# The strain along [0001] under uniaxial stress at which RbKIBr (R3m) attains a given uniaxial stress

At what strain along [0001] under uniaxial stress does the uniaxial stress of RbKIBr (R3m) come to 0.05 GPa, within 0.01 GPa? This is settled by calculations with LDA in VASP. No settings other than -1, -0.5, +0.5 and +1 % were accessible to the calculations.

Starting at -0.5 %, the result is -0.05 GPa. It is known that more stretching needs more tensile stress. As the current value is too low, the next run uses +1 % and gives 0.11 GPa.

A linear estimate from the last two runs puts the target near +0.44 %. The closest setting available is +0.5 %, which gives 0.05 GPa. This is close enough to the target, and three runs suffice.